Which of these 14 crystals of space group Cm has a bulk modulus of 100 GPa, give or take 5 GPa? One candidate at a time, PET-OMat-S calculations in UPET 0.3.1 answer that. The table below lists the mean nearest-neighbour distance of each candidate, as known from earlier calculations.

| candidate | mean nearest-neighbour distance (Å) |
|---|---|
| ZnIn2TeSe3 | 2.57 |
| Ga2InSbAs2 | 2.55 |
| Al6Pt6W | 2.54 |
| TaNb3C2N2 | 2.11 |
| Al3Ga2As2P3 | 2.40 |
| Al5Ni2Cu2Ir | 2.45 |
| Mg3Zn3Se5S | 2.48 |
| Mg3ZnCd2Te6 | 2.77 |
| ScAl3In2N6 | 1.98 |
| Al2GaInSb4 | 2.71 |
| Ni2SiGe | 2.32 |
| In2CdSnAsP3 | 2.58 |
| Ta2Nb2Sb3As4P | 2.67 |
| Al2In6PN7 | 2.10 |

Going by earlier results for crystals of space group Cm, those with a larger mean nearest-neighbour distance mostly have a lower bulk modulus. This guides which one to try.

Starting with Mg3ZnCd2Te6, the result is 35 GPa. The value falls short, so the choice falls on Mg3Zn3Se5S, which has a smaller mean nearest-neighbour distance of 2.48 Å. It gives 51 GPa. With the last result too low, Ni2SiGe follows (mean nearest-neighbour distance 2.32 Å, which is smaller), and it gives 147 GPa. Drawing a straight line through the last two points, the target sits near a mean nearest-neighbour distance of 2.40 Å. The closest remaining candidate is Al3Ga2As2P3 at 2.40 Å, which gives 73 GPa. So the search ends without a match. Going by the results so far and the rule that guided the search, the crystal we want should have a mean nearest-neighbour distance between 2.32 Å and 2.40 Å, but none of the untried candidates lies in that window. The closest I got was Al3Ga2As2P3, at 73 GPa.